Target: a mean nearest-neighbour distance of 2.656 Å for TiAl3 (I4/mmm), within 0.002 Å. Variable: pressure. Method: PET-OMAD-S in UPET. The calculations can be done at 0, 1.5, 3 and 6 GPa and at no other setting.

First run: 0 GPa, giving 2.700 Å. Because pressure usually brings the atoms closer together and the current value is too high, the next setting to try is 1.5 GPa. This yields 2.687 Å. From the last two runs, a straight line puts the target at about 5.1 GPa. At 6 GPa the value is 2.655 Å. That meets the tolerance, and the search stops after three runs.